At which pressure does the maximum zone-centre phonon frequency without LO shift of InN (rock salt) come to 305.1 cm⁻¹, within 3.0 cm⁻¹? This is answered by TPSS calculations carried out in VASP 6.6.1. Calculations can be carried out only at 0, 3, 6 and 12 GPa.

The first run, at 0 GPa, gives 289.2 cm⁻¹.

A result below the target was obtained at the very first setting, which lay at one end of the range. Only one direction was therefore left open, and 6 GPa was run next, giving 320.2 cm⁻¹.

A straight line through the last two runs reaches the target at about 3.1 GPa. The nearest available setting is 3 GPa, which gives 305.4 cm⁻¹.

Since the target is reached within the tolerance, the search is complete.